For AlN (zinc blende), the thickness of a film with (110) faces giving a minimum direct gap of 3.475 eV within 0.040 eV is sought through HSE06@PBE calculations in GPAW 26.7.0. Crystal structures were relaxed beforehand with r2SCAN. The accessible settings are limited to 4.7, 6.2, 7.8 and 9.3 Å.

The first run, at 7.8 Å, gives 4.041 eV.

The value exceeds the target. Since a single run gives no direction, we try 4.7 Å next, obtaining 3.464 eV.

This lies within the tolerance of the target, so the search ends after two runs.